Which of 11 rhenium-doped crystals has a gap between filled and empty levels of 0.575 eV, within 0.050 eV? The gap between filled and empty levels is calculated with HSE06 in the unnamed plane-wave code, one candidate at a time.

From earlier calculations we already know the distance to the site's neighbours of every candidate. These values are collected in the following table.

```
candidate,crystal structure,defect,mean distance to neighbours (Å)
SiC,P6_3mc,"Re-doped, cell of 32 atoms",1.990
GeTe,R3m,"Re-doped, cell of 54 atoms",2.775
Si3N4,P31c,"Re-doped, cell of 28 atoms",1.948
Cu2ZnSnSe4,I-42m,"Re-doped, cell of 40 atoms",2.386
ScTaO4,P2/c,"Re-doped, cell of 24 atoms",1.968
ZrO2,P4_2/nmc,"Re-doped, cell of 48 atoms",1.990
TaNO,C2/m,"Re-doped, cell of 36 atoms",2.019
Ta3N5,Cmcm,"Re-doped, cell of 48 atoms",2.065
SrTiO3,I4/mcm,"Re-doped, cell of 40 atoms",1.984
InCuSe2,I-42d,"Re-doped, cell of 32 atoms",2.414
InP,wurtzite,"Re-doped, cell of 36 atoms",2.322
```

We can be guided by a trend seen before in rhenium-doped crystals: those with a larger distance to the site's neighbours mostly have a smaller gap between filled and empty levels.

1. Our first choice is Re-doped GeTe, which gives 0.513 eV.
2. Too low. We therefore choose Re-doped InCuSe2, whose distance to the site's neighbours is smaller (2.414 Å), and find 0.594 eV.

The result fits the target of 0.575 eV, so this is the crystal we wanted. In all, the search took two runs.